## Selection from crystals of space group C222 that contain silicon on the basis of bulk modulus

Which of 11 crystals of space group C222 that contain silicon has a bulk modulus of 204.7 GPa, within 3.0 GPa? Candidates are calculated one by one, using PET-OMat-S in UPET. Values of volume per atom from earlier calculations are available for all candidates and are given here.

| candidate | volume per atom (Å³) |
|---|---|
| Si8GeSnC10 | 11.15 |
| Ti2TaNbSi8 | 14.48 |
| Ta2VSi6 | 14.12 |
| NbW2Si6 | 13.98 |
| Zr2TiTaSi8 | 15.56 |
| WMo2Si6 | 13.56 |
| NbMo2Si6 | 13.92 |
| ZrTaNb2Si8 | 15.19 |
| Zr2CoNi2RuSi4 | 14.19 |
| Hf3Si2Ge4 | 17.41 |
| ZrTi2TaSi8 | 14.96 |

Among crystals of space group C222 that contain silicon, a larger volume per atom has generally gone with a lower bulk modulus in earlier results, and the search is steered accordingly.

Starting with Hf3Si2Ge4, the bulk modulus comes out at 119.6 GPa.

Next comes WMo2Si6, chosen for its smaller volume per atom of 13.56 Å³ because the last result was too low, and it yields 202.8 GPa.

This is the crystal sought, and the search ends after two runs.